At which strain along [001] under uniaxial stress does MgZn2Se3 (Imm2) have a mean nearest-neighbour distance of 2.4870 Å, to within 0.0005 Å? We address this with WC calculations in SIESTA 5.4.2. Only the settings 0, +1.5, +3 and +4.5 % were available for the runs.

The starting point is 0 %. It gives 2.4841 Å. The result so far is too low. It is known that stretching a crystal usually moves its atoms apart. The next run therefore uses +1.5 %. It gives 2.4870 Å. The tolerance is met, and the search stops after two runs.